## Search over share of P replaced by Sb for a target volume per atom of GaP (wurtzite)

We look for the share of P replaced by Sb that brings the volume per atom of GaP (wurtzite) to 28.5 Å³, to within 0.4 Å³, with r2SCAN calculations run in VASP 6.6.1. The available settings are 0, 25, 50, 87.5 and 100 %, and no others.

A first calculation at 87.5 % yields 27.6 Å³. The value is too low, and with only one run the direction is open, so a second run is made at 25 %. Result: 22.2 Å³.

From a straight line through the last two points, the target lies at about 98 %. At 100 %, the nearest available setting, the run gives 28.8 Å³. The result is close enough to 28.5 Å³, and the search ends here.